# Finding the share of In replaced by Sc at which InN (zinc blende) reaches a target band gap

To locate the share of In replaced by Sc at which InN (zinc blende) attains a band gap of 2.772 eV within 0.050 eV, we performed SCAN+rVV10 calculations in VASP 6.6.1 at several settings. Within the present set of calculations, the setting can take only the values 0, 25, 50, 75 and 100 %, and values in between are not accessible.

We begin at 75 %, where the calculation yields 2.643 eV.

The result lies below the target. One run alone does not reveal the direction in which to move, so we try 25 % next and obtain 1.385 eV.

The direction of the last step proved wrong, so a run on the other side, at 100 %, follows. It gives 2.770 eV.

With this value inside the tolerance, the search is complete after three runs.